I search 14 crystals of three elements for a mean nearest-neighbour distance of 2.66 Å ± 0.03 Å, calculating one candidate after another with LDA in SIESTA.

For guidance, here is the mean atomic mass of each candidate, known beforehand.

```
candidate,structure,mean atomic mass (u)
GaAlSb2,P-4m2,85.06
NiPt3Si4,Pm,94.53
Ti3VSi4,Pm,38.36
CaMgSe2,C2/m,55.58
GaGeTe,R-3m,89.98
In2Ge2O7,C2/m,44.26
Ga4As3N,I-42m,64.71
FePdB2,Pmc2_1,45.97
Nb2CN,P-3m1,52.96
Zn4Te3Se,Amm2,90.41
CoRu2W,P-6m2,111.23
ZrHfO4,I4_1/amd,55.62
SnPbO2,P4/nmm,89.48
LiTlI2,P4/mmm,116.28
```

Guide for the choice: in earlier results for crystals of three elements, crystals with a higher mean atomic mass have mostly had a larger mean nearest-neighbour distance. The search begins with Ti3VSi4, with a mean nearest-neighbour distance of 2.43 Å. Below the target, so the next candidate should have a higher mean atomic mass. Nb2CN, at 52.96 u, gives 2.18 Å. The run for Nb2CN goes against the tendency. Other factors besides the mean atomic mass matter. Since the value falls short, I move to a higher mean atomic mass and choose GaAlSb2 (85.06 u). The result is 2.64 Å. This is the crystal I was looking for, so the search ends here.